At which biaxial strain in the (0001) plane does the minimum direct gap of Mg5Zn3O8 (R3m) equal 1.931 eV, within 0.005 eV? The question is answered by AM05 calculations in SIESTA. Structural relaxation preceded these calculations and was performed with PBE. Results may be obtained at -1, -0.5, 0, +0.5 and +1 %, but not at intermediate or other settings.

The first run, at 0 %, gives 1.880 eV. This value is too low, and a single run does not show which way to go. A second run is therefore made at -1 %, giving 1.929 eV. This result lies within the tolerance, and the search ended.